# A survey of crystals of 5 elements for a prescribed formation energy

Among 10 crystals of 5 elements, a crystal is sought with a formation energy of −2.87 eV/atom, within a tolerance of 0.10 eV/atom. The formation energy of each candidate is calculated in turn with PBE, using VASP.

Known values of the mean atomic mass for all candidates are collected in the table below.

```
candidate               mean atomic mass (u)
YScAlInN4 (Pm)                            41
Ga4In6SbAs3P6 (Pm)                        75
NaLaZrHfO6 (I-4)                          53
MgZn5Al3GaO12 (Cm)                        32
YScAl2In2N6 (C2)                          42
Cs2CdPbBr2Cl4 (P4/mmm)                    89
SrMgHfTiO6 (Pmmm)                         43
GaIn5Sb2As3P (Cm)                         95
BaZrAl4SiGe3 (Pm)                         58
K2Na2Pb2P3N (Fmm2)                        65
```

Earlier results for crystals of 5 elements show that those with a higher mean atomic mass mostly have a higher formation energy, and this guides the choice of candidates. For GaIn5Sb2As3P, the first candidate, the calculation yields −0.19 eV/atom. This result is too high, so a crystal with a lower mean atomic mass is taken next: SrMgHfTiO6, with a mean atomic mass of 43 u. It gives −2.91 eV/atom. This crystal thus satisfies the criterion, and the search ends here.